Target for NbWMo (P3m1): a mean nearest-neighbour distance of 2.7368 Å, within 0.0030 Å. I change the biaxial strain in the (0001) plane and calculate each setting with PET-OMat-S in UPET. The settings open to me are -3, -2, -1 and 0 %, and nothing else.

At 0 % the result is 2.7763 Å.

So far the result is too high. I know that stretching a crystal usually moves its atoms apart, so the next setting to try was -2 %. It gave 2.7359 Å.

That matches 2.7368 Å within tolerance. Done.

Between the runs, an interpolation puts exactly 2.7368 Å at about -1.96 %.